Matching a set mean nearest-neighbour distance for AlGaSbAs (R3m) by varying the biaxial strain in the (0001) plane

Runs with PBEsol in VASP are used to determine the biaxial strain in the (0001) plane at which AlGaSbAs (R3m) has a mean nearest-neighbour distance of 2.495 Å, within 0.003 Å. Calculations are available only at -3, -1.5, 0, +1.5 and +3 %.

The search begins at 0 %, which gives 2.508 Å.

At this stage the result is too high. It is known that stretching a crystal usually moves its atoms apart, so the search moved to -3 %, which gave 2.479 Å.

A straight line through the last two runs reaches the target at about -1.3 %. The nearest available setting is -1.5 %, which gives 2.493 Å.

That is close enough to the target of 2.495 Å, and the search stops after three runs.